We look for the strain along [100] under uniaxial stress that brings the transverse strain of SiGe3 (P-4m2) to 0.300 %, to within 0.030 %, with Tersoff calculations run in LAMMPS 22 Jul 2025. Calculations are limited to the settings -1.5, -0.75, +0.75 and +1.5 %.

We start at +0.75 % and obtain -0.149 %. The value so far is too low. Since a crystal that is stretched in one direction usually shrinks across it, the next setting is -0.75 %, which gives 0.156 %. From a straight line through the last two points, the target lies at about -1.46 %. At -1.5 %, the nearest available setting, the run gives 0.320 %. The result is close enough to 0.300 %, and the search ends here.

The table lists all runs described above in the order in which they were made.

| strain (%) | transverse strain (%) |
|---|---|
| 0.75 | -0.149 |
| -0.75 | 0.156 |
| -1.5 | 0.320 |